Which of 10 crystals of space group R3m reaches a density of 5.322 g/cm³, to within 0.100 g/cm³? Candidates are calculated in turn with rVV10 in VASP. Known values of mean atomic mass for the candidates are as follows.

```
candidate  mean atomic mass (u)
SiPbSb2                   119.7
TiCdSnTe4                 112.8
SiPbP2                     74.3
ZnS                        48.7
SnBiSbS4                   82.5
SiPbBi2                   163.3
SiPbAs2                    96.3
Bi2Te3                    160.2
ScSbSe3                    80.7
GeBi2Te4                  143.0
```

For crystals of space group R3m, earlier results link a higher mean atomic mass with a higher density in most cases, which indicates where to look next.

For Bi2Te3, the first candidate, the result is 7.216 g/cm³.

This is too high, so a crystal with a lower mean atomic mass is next: SiPbAs2, with 96.3 u. It gives 5.350 g/cm³.

With this result the crystal sought is found, and no further candidates are examined.